Calculations with r2SCAN in GPAW are used to find the strain along [111] under uniaxial stress at which the uniaxial stress of CsPbBr3 (cubic perovskite) matches 0.11 GPa, with a tolerance of 0.02 GPa. Runs were possible at -1.6, -0.8, +0.8 and +1.6 % only, and the discussion below is confined to these settings.

A first run is made at +1.6 %, yielding 0.21 GPa. At -0.8 %, the calculation gives -0.11 GPa. This setting was selected because the preceding value was too high and because more stretching needs more tensile stress. From the last two runs, a linear estimate gives about +0.85 %. Of the available settings, +0.8 % lies closest, and it yields 0.11 GPa. The deviation from the target is within the tolerance. The search is accordingly complete after three runs.